The share of O replaced by F required for the lattice parameter c of WO3 (Cmcm) to reach 7.74 Å, within a tolerance of 0.02 Å, is located by a series of MACE-MPA-0 runs in MACE. The accessible settings were limited to 0, 4.17, 8.33 and 16.67 %, and no intermediate values were considered.

At 4.17 %, a value of 7.81 Å is obtained. This exceeds the target, and with only one run available the direction of change is unknown. A run at 16.67 % gives 8.04 Å. Linear estimation based on the last two runs gives a setting of about 0.4 %. The run at 0 %, the closest available, results in 7.70 Å. No setting meets the tolerance. The neighbouring settings 0 % and 4.17 % give results either side of the target of 7.74 Å, but neither lies close enough. The nearer is 0 %, with 7.70 Å, and a straight line between the two results reaches 7.74 Å at about 1.5 %.